Which of 8 crystals of three elements has an effective electron mass of 0.35 mₑ, within 0.02 mₑ? The effective electron mass is calculated with LAK in VASP, one candidate at a time. The crystal structures were relaxed beforehand with r2SCAN. Earlier calculations have given the band gap for every candidate. These values are collected below.

| candidate | structure | band gap (eV) |
|---|---|---|
| SiGeSn2 | P-4m2 | 0.6 |
| CdAl2O4 | spinel | 3.6 |
| Zn2CdS3 | Cmc2_1 | 2.7 |
| Al2PN | R3m | 0.3 |
| Y7ScO12 | Pm | 3.5 |
| AlGa4Sb5 | R3m | 0.7 |
| AlPO4 | P3_121 | 6.4 |
| B5Sb3As2 | Imm2 | 1.1 |

Among crystals of three elements, those with a larger band gap have mostly been found to have a larger effective electron mass as well. The choice is guided accordingly.

1. For Al2PN, the first candidate, an effective electron mass of 0.24 mₑ is calculated.
2. Too low a value calls for a larger band gap, and B5Sb3As2, with 1.1 eV, is calculated next, yielding 0.31 mₑ.
3. As the value lies below the target, Zn2CdS3 is selected, having a larger band gap of 2.7 eV. It gives 0.21 mₑ.
4. For Zn2CdS3, the rule of thumb fails, as the result departs from the target. Other factors besides the band gap must play a part, and the search proceeds. Since the result is too low, a larger band gap is required. The candidate CdAl2O4 (3.6 eV) gives 0.34 mₑ.

The crystal looked for is thus identified, its result matching the target of 0.35 mₑ.